At which share of Sn replaced by Bi does the volume per atom of NaSn3 (Cu3Au type) reach 30.21 Å³, within 0.20 Å³? We answer this with MACE-MPA-0 calculations in MACE. The available settings are 0, 16.7, 66.7, 83.3 and 100 %. No other settings can be run.

A first calculation at 100 % returns 30.56 Å³.

The first run used an end setting and gave a value that was too high. Only settings on one side remain. The next is 83.3 %, which gives 30.09 Å³. That matches 30.21 Å³ within the tolerance, and the search is done.